**Selection among crystals that contain silicon by effective electron mass**

Which of 12 crystals that contain silicon has an effective electron mass of 0.57 mₑ, within 0.01 mₑ? Candidates were calculated one after another with rSCAN in VASP. The crystal structures used here had previously been relaxed with PBE.

The band gap of each candidate, known from earlier calculations, is listed in the following table.

| candidate | structure | band gap (eV) |
|---|---|---|
| Cd2SiGeO6 | R3 | 2.368 |
| SiGeSnN4 | Pm | 1.928 |
| TiSiO4 | P6_3mc | 4.395 |
| ZrSiGe3SnN8 | Pm | 1.795 |
| MgIn2Cd2SiO8 | Cm | 1.505 |
| Si4GePbN8 | R3m | 1.275 |
| ZnSiN2 | Pna2_1 | 3.708 |
| Ga2SiO5 | Pnma | 3.799 |
| SiO2 | P3_121 | 6.267 |
| Si2SnC3 | Imm2 | 1.414 |
| Si2GeSnO8 | Pm | 2.656 |
| HfSi2O6 | C222 | 5.412 |

In earlier results for crystals that contain silicon, those with a larger band gap were mostly found to have a larger effective electron mass, and the candidates were selected accordingly.

For MgIn2Cd2SiO8, the first candidate, the calculated effective electron mass is 0.25 mₑ.

With the value below the target, we turned to Cd2SiGeO6, whose band gap is larger at 2.368 eV, giving 0.25 mₑ.

Next, Si2GeSnO8 was chosen for its larger band gap of 2.656 eV, since the previous value was too low. It yields 0.33 mₑ.

Being too low, the value calls for a larger band gap. For ZnSiN2, with 3.708 eV, the result is 0.32 mₑ.

This step, to ZnSiN2, went against the rule of thumb, indicating that the band gap alone does not decide. The search was continued. Next, Ga2SiO5 was chosen for its larger band gap of 3.799 eV, since the previous value was too low. It yields 0.35 mₑ.

Next, HfSi2O6 was chosen for its larger band gap of 5.412 eV, since the previous value was too low. It yields 0.56 mₑ.

Since its value matches the target of 0.57 mₑ within the tolerance, this crystal is the one that was looked for.